To find the biaxial strain in the (001) plane that brings the volume per atom of ZnSe (zinc blende) to 22.671 Å³ (within 0.040 Å³), I ran a series of PBEsol calculations with GPAW 26.7.0. The choice is limited to -2, -1, 0, +1 and +2 %, so any answer has to be one of those.

A first calculation at +1 % comes out at 22.485 Å³.

At this point the result is too low. The physics helps here: stretching a crystal usually gives it more volume. So +2 % is the sensible next step, and it returns 22.646 Å³. The result is within the tolerance around the target, which ends the search after two runs.